## Strain along [100] under uniaxial stress as a means to set the volume per atom of Si3Ge3N8 (Pm)

The question is at which strain along [100] under uniaxial stress the volume per atom of Si3Ge3N8 (Pm) reaches 11.77 Å³, within 0.01 Å³. Calculations with PBE in VASP answer it. Runs are available only at -1.5, 0, +1.5 and +3 %.

The first setting is 0 %. It gives 11.61 Å³. So far the value is too low. It is known that stretching a crystal usually gives it more volume. The search therefore moves to +3 %, which gives 11.77 Å³. The result is close enough to the target. The search took two runs.